# Finding a target mean nearest-neighbour distance in crystals of space group R-3m that contain fluorine

Among 12 crystals of space group R-3m that contain fluorine, we look for a mean nearest-neighbour distance of 1.92 Å within 0.04 Å. Candidates are run one after another, with PET-OMAD-S in UPET.

We already have the mean atomic mass for each crystal, listed below.

```json
[
  {"candidate": "BaGeF6", "mean atomic mass (u)": 40.49},
  {"candidate": "YTeF", "mean atomic mass (u)": 78.50},
  {"candidate": "LaOF", "mean atomic mass (u)": 57.97},
  {"candidate": "YOF", "mean atomic mass (u)": 41.30},
  {"candidate": "LiHF2", "mean atomic mass (u)": 11.49},
  {"candidate": "CsBiF4", "mean atomic mass (u)": 69.65},
  {"candidate": "InOF", "mean atomic mass (u)": 49.94},
  {"candidate": "AgHF2", "mean atomic mass (u)": 36.72},
  {"candidate": "SrNiF6", "mean atomic mass (u)": 32.54},
  {"candidate": "BaSiF6", "mean atomic mass (u)": 34.93},
  {"candidate": "LuOF", "mean atomic mass (u)": 69.99},
  {"candidate": "NaHF2", "mean atomic mass (u)": 15.50}
]
```

For crystals of space group R-3m that contain fluorine, those with a higher mean atomic mass mostly have a larger mean nearest-neighbour distance. We use this to choose the next candidate.

The search begins with CsBiF4. The result is 2.42 Å. This is too high, so we pick a crystal with a lower mean atomic mass: YOF, at 41.30 u. It gives 2.30 Å. Since the result is too high, the next candidate has a lower mean atomic mass: NaHF2, at 15.50 u, giving 1.44 Å. The linear estimate is a mean atomic mass of about 29.90 u. The closest remaining candidate is SrNiF6, at 32.54 u, which gives 1.89 Å. This crystal is the one we were looking for.